### Determination of the strain along [010] under uniaxial stress at which LiNb2O5 (Cmmm) attains a specified volume per atom

The aim is a volume per atom of 12.301 Å³ (tolerance 0.010 Å³) for LiNb2O5 (Cmmm), to be reached by adjusting the strain along [010] under uniaxial stress. All runs are carried out with the unnamed code at the r2SCAN level. Calculations are available only at the settings 0, +0.75, +1.5 and +2.25 %.

The initial run is carried out at +2.25 % and gives 12.334 Å³.
Because stretching a crystal usually gives it more volume, a value that is too high indicates on which side the search should continue. Accordingly, +1.5 % is tried next, and 12.271 Å³ is obtained.
No available setting gives a result within the tolerance. The target of 12.301 Å³ lies between the results for +1.5 % and +2.25 %, which are neighbouring settings, but neither result is close enough. The closest is obtained at +1.5 %, with 12.271 Å³. A straight line between the two results reaches the target at about +1.86 %.